We want to find the pressure at which GaBN2 (Pmm2) has a lattice parameter b of 6.14 Å, give or take 0.02 Å. The runs use r2SCAN+rVV10 in VASP. Calculations are possible at 0, 1.5, 3 and 4.5 GPa, and at no other settings.

We start at 0 GPa and get 6.33 Å. The current result is too high. It is known that pressure usually shortens the lattice parameters, so the search continues with 3 GPa. This gives 5.99 Å. From the last two runs, a linear estimate lands at about 1.7 GPa. The closest setting we have is 1.5 GPa. There the value is 6.13 Å. This meets the target within the tolerance. The search took three runs in total.

The table below lists every run described above, in the order they were carried out.

| pressure (GPa) | b (Å) |
|---|---|
| 0 | 6.33 |
| 3 | 5.99 |
| 1.5 | 6.13 |